Which biaxial strain in the (0001) plane gives NaS (P6_3/mmc) the minimum direct gap we want?

I want the minimum direct gap of NaS (P6_3/mmc) to come to 2.42 eV, within 0.01 eV, and I search for the biaxial strain in the (0001) plane that achieves this with HSE06@PBE calculations in GPAW. I took crystal structures that had already been relaxed with r2SCAN. I can only run the calculations at 0, +1, +2 and +3 %, so the answer must be picked from these settings.

At 0 %, the first result is 2.30 eV. Too low on the first run, at a setting that cannot be pushed further: so the remaining candidates all lie on one side. The next run uses +1 % and gives 2.35 eV. According to a linear estimate from the last two runs, about +2.4 % should hit the target. The nearest available choice is +2 %. It yields 2.39 eV. Drawing a straight line through the last two results, I expect the target near +2.7 %. I run the closest available setting, +3 %, and get 2.42 eV. That meets the target: at +3 %, the result is 2.42 eV, after four runs in total.